Looking for a target band gap among crystals that contain silicon

This search goes through 11 crystals that contain silicon to find one with a band gap of 0.534 eV, within 0.100 eV. The band gap is calculated for one candidate at a time, using HSE06 in VASP. We relaxed the structures with PBE first and then ran the calculations on them.

For each candidate the mean atomic mass is already available:

```
candidate	structure	mean atomic mass (u)
SiGe	R-3m	50
RuSi	P2_13	65
Hf3Si3N8	R3	52
SiGe7	P3m1	67
HfSiGeO6	P2	42
SiGeS4	I-4	38
Si3Ge4Sn	Cm	62
SiGe4SnN8	C2/m	39
Si2Ge2SnC	P3m1	55
SiGeSn2O8	Cmmm	39
SiGe3O8	C2/m	31
```

The choice is guided by a trend seen in earlier results for crystals that contain silicon: the ones with a higher mean atomic mass mostly have a smaller band gap.

Starting with RuSi, we get 0.755 eV. To bring the value down, we choose a crystal with a higher mean atomic mass, namely SiGe7 (67 u). The result is 0.539 eV. So this crystal matches within the tolerance, and the search stops here.